At which pressure does Hf4CN2 (Cmme) have a volume per atom of 13.21 Å³? Tolerance 0.03 Å³. Runs use r2SCAN in VASP. The available settings are 0, 2.5, 5 and 10 GPa. Nothing in between can be run.

Initial setting 0 GPa. Got 13.47 Å³. Value too high at this point. Pressure lowers the volume per atom, so we try 5 GPa next. The run gives 13.19 Å³. This meets the target of 13.21 Å³. Done after two runs. For exactly 13.21 Å³, interpolation gives about 4.64 GPa.